### Choosing one of the crystals that contain germanium by its elastic constant C13

My aim was to find a crystal among 14 crystals that contain germanium with an elastic constant C13 of 43 GPa, allowing a deviation of 4 GPa. Each candidate was calculated separately with PET-OMAD-S in UPET.

The table below lists the volume per atom of each candidate, taken from earlier calculations.

<table>
<tr><th>candidate</th><th>structure</th><th>volume per atom (Å³)</th></tr>
<tr><td>ZnCu6Ge</td><td>P-6m2</td><td>12.0</td></tr>
<tr><td>CuGeP2</td><td>I-42d</td><td>18.3</td></tr>
<tr><td>SrMg2InGe</td><td>I4mm</td><td>24.9</td></tr>
<tr><td>TaPt6SiGe</td><td>P-6</td><td>15.3</td></tr>
<tr><td>GeSnS2</td><td>P4/mmm</td><td>21.4</td></tr>
<tr><td>ZnTl2GeSe4</td><td>I-42m</td><td>25.2</td></tr>
<tr><td>Ge4SeS3</td><td>R-3m</td><td>19.6</td></tr>
<tr><td>MgGeN2</td><td>R3m</td><td>12.0</td></tr>
<tr><td>BaAlGe</td><td>P-6m2</td><td>27.5</td></tr>
<tr><td>ZrSiGe4N8</td><td>R3m</td><td>10.3</td></tr>
<tr><td>CdGeAsP</td><td>R3m</td><td>24.2</td></tr>
<tr><td>Si2Ge3Sn</td><td>I-4m2</td><td>23.4</td></tr>
<tr><td>HfGeN2</td><td>P4/mmm</td><td>11.5</td></tr>
<tr><td>Mg5Ge3H</td><td>I4/mcm</td><td>17.4</td></tr>
</table>

For crystals that contain germanium, earlier results suggest that the elastic constant C13 is mostly lower when the volume per atom is larger. I used this rule to pick candidates.

My first calculation was for SrMg2InGe, with a result of 28 GPa. The value was too low. I therefore picked Si2Ge3Sn, with a smaller volume per atom of 23.4 Å³, and got 48 GPa. Using the last two results for a linear estimate, I expected the target at a volume per atom of about 23.8 Å³. Among the remaining crystals, CdGeAsP with 24.2 Å³ was the nearest, and its result was 43 GPa. This crystal matches the target of 43 GPa within the tolerance, which ended my search.